We searched 15 crystals that contain gallium for one with a formation energy of -0.7063 eV/atom, within 0.1000 eV/atom, calculating the formation energy of each candidate in turn with r2SCAN in the unnamed plane-wave code. We started from the mean nearest-neighbour distance of the candidates, which earlier calculations had already provided, as given below.

```json
[
  {"candidate": "Ca2Ga2O5", "structure": "Ima2", "mean nearest-neighbour distance (Å)": 1.97},
  {"candidate": "Lu2GaInO6", "structure": "P-6m2", "mean nearest-neighbour distance (Å)": 2.05},
  {"candidate": "Li2La2GaIn11", "structure": "Fmm2", "mean nearest-neighbour distance (Å)": 3.14},
  {"candidate": "Ga2Ru", "structure": "P4/mmm", "mean nearest-neighbour distance (Å)": 2.54},
  {"candidate": "Ga3As2P", "structure": "Cmc2_1", "mean nearest-neighbour distance (Å)": 2.39},
  {"candidate": "Al2GaSb2As", "structure": "Imm2", "mean nearest-neighbour distance (Å)": 2.54},
  {"candidate": "LaGaO3", "structure": "R-3c", "mean nearest-neighbour distance (Å)": 2.07},
  {"candidate": "GaInO3", "structure": "P6_3/mmc", "mean nearest-neighbour distance (Å)": 1.99},
  {"candidate": "Al2GaAsP2", "structure": "Imm2", "mean nearest-neighbour distance (Å)": 2.38},
  {"candidate": "GaIn2BN4", "structure": "Pm", "mean nearest-neighbour distance (Å)": 1.80},
  {"candidate": "AlGa2In3As6", "structure": "P1", "mean nearest-neighbour distance (Å)": 2.50},
  {"candidate": "Lu2Ga8Fe", "structure": "P4/mmm", "mean nearest-neighbour distance (Å)": 2.70},
  {"candidate": "Ga2AgAsSe2", "structure": "I-4m2", "mean nearest-neighbour distance (Å)": 2.48},
  {"candidate": "Ga3Sn", "structure": "Cm", "mean nearest-neighbour distance (Å)": 2.55},
  {"candidate": "Ga8AuSb", "structure": "C222", "mean nearest-neighbour distance (Å)": 2.63}
]
```

The choice of the next candidate followed earlier results for crystals that contain gallium, in which a larger mean nearest-neighbour distance was mostly accompanied by a higher formation energy.

The first candidate was Lu2Ga8Fe, whose formation energy came out at -0.4004 eV/atom. That was too high, so a crystal with a smaller mean nearest-neighbour distance came next: Ga8AuSb, whose mean nearest-neighbour distance was 2.63 Å. It gave 0.0161 eV/atom. Ga8AuSb did not follow the rule of thumb, and its result ended further from the target. The mean nearest-neighbour distance therefore did not fully decide the outcome, and we carried on. Because the last result was too high, Ga3As2P, with a smaller mean nearest-neighbour distance of 2.39 Å, was calculated next and gave -0.4682 eV/atom. A linear estimate based on the last two results gave a mean nearest-neighbour distance of about 2.27 Å. Al2GaAsP2, with 2.38 Å, came nearest of the candidates left and gave -0.6382 eV/atom. This was the crystal in question, found after four runs.